This part of the work searches over share of Ti replaced by Hf for TiB2 (P6/mmm) until its maximum zone-centre vibration frequency matches 821.9 cm⁻¹ to within 5.0 cm⁻¹, using PBEsol calculations in VASP. Only 0, 33.3, 66.7 and 100 % are open to us as settings for the runs.

Starting from 66.7 %, we get 850.9 cm⁻¹. Since the value is too high and one run can't show the direction, we checked 33.3 % as well, which gives 897.0 cm⁻¹. The linear estimate from the two most recent runs is about 88 %, so we went to the nearest available setting, 100 %. That gives 818.5 cm⁻¹. This meets the target of 821.9 cm⁻¹ within the tolerance, and the search is finished.